### Which of the crystals that contain germanium has the wanted band gap

Among 10 crystals that contain germanium, we look for one with a band gap of 0.563 eV ± 0.070 eV. Candidates are calculated one by one with PBEsol in SIESTA. Structures had been relaxed with HSE06 before these calculations.

The mean atomic mass of each candidate is already known:

| candidate | structure | mean atomic mass (u) |
|---|---|---|
| CdAg2GeS4 | Pmn2_1 | 66 |
| Nb4Co4Si3Ge | P-43m | 64 |
| Ca2GeO4 | I4/mmm | 31 |
| ZnCu2GeS4 | Ama2 | 49 |
| Ge3PbTe4 | R3m | 117 |
| Ge3PbTe4 | Pm | 117 |
| ZnCu2GeS4 | Aem2 | 49 |
| Ge2Bi2O7 | Fd-3m | 61 |
| Si3GeC2 | Cmc2_1 | 30 |
| Nb4Co4SiGe3 | P-43m | 71 |

Guide: among crystals that contain germanium, earlier results link a higher mean atomic mass with a smaller band gap in most cases. For ZnCu2GeS4 (Aem2), the first candidate, the band gap is 0.668 eV. The result is above the target. A higher mean atomic mass is needed, so Ge2Bi2O7 (61 u) comes next and gives 2.254 eV. Here the rule of thumb fails: Ge2Bi2O7 moved the result away from the target. Mean atomic mass is not the whole story. The search goes on. To lower the result, the next crystal has a higher mean atomic mass: Ge3PbTe4 (R3m), 117 u, giving 0.544 eV. With this result the target 0.563 eV is met, and this crystal is the answer.